The biaxial strain in the (0001) plane is sought at which the in-plane stress of AlInCu2O4 (P-3m1) comes to -1.83 GPa (tolerance 0.30 GPa). Method: SevenNet-0+D3(BJ) in SevenNet 0.13.0. The search is restricted to the settings -1.6, -0.8, +0.8 and +1.6 %.

A first run at -1.6 % yields -3.50 GPa. So far the value is too low, and more stretching needs more tensile stress. This points to +0.8 %, giving 1.58 GPa. Drawing a straight line through the last two results gives roughly -0.81 %. The closest setting, -0.8 %, yields -1.69 GPa. The target of -1.83 GPa is met within the tolerance, and the search stops here.

Here are the runs in the order they were carried out.

\begin{tabular}{lr}
\hline
strain (\%) & in-plane stress (GPa) \\
\hline
-1.6 & -3.50 \\
0.8 & 1.58 \\
-0.8 & -1.69 \\
\hline
\end{tabular}